### Which of the crystals of space group R3m that contain antimony has the wanted bulk modulus

Which of 12 crystals of space group R3m that contain antimony has a bulk modulus of 53.5 GPa, within 0.9 GPa? The bulk modulus is calculated with PBEsol in VASP 6.6.1, one candidate at a time. The following table collects the volume per atom of the candidates from earlier calculations.

```
candidate    volume per atom (Å³)
AlGaSbP                      24.5
TlCdSbS                      30.8
Al4Sb3P                      27.0
Al3GaSb2As2                  26.0
GaSbP6                       18.7
Al4GaSb5                     29.2
AlGa3Sb4                     28.8
Al4SbAs3                     24.4
BiSb7                        30.7
AlInSbP                      27.2
Ga4InSbAs4                   25.0
InBSbP                       21.5
```

Earlier data on crystals of space group R3m that contain antimony show a tendency that helps here. Those with a larger volume per atom mostly have a lower bulk modulus, and the next candidate is chosen accordingly.

1. The first calculation, for Ga4InSbAs4, gives a bulk modulus of 61.1 GPa.
2. That is too high, so the next candidate has a larger volume per atom: AlInSbP, with 27.2 Å³. It gives 58.9 GPa.
3. The value is too high. A larger volume per atom should help, so Al4GaSb5 (29.2 Å³) is next. Its result is 53.5 GPa.

This is close enough to 53.5 GPa, so this crystal is the answer to the search.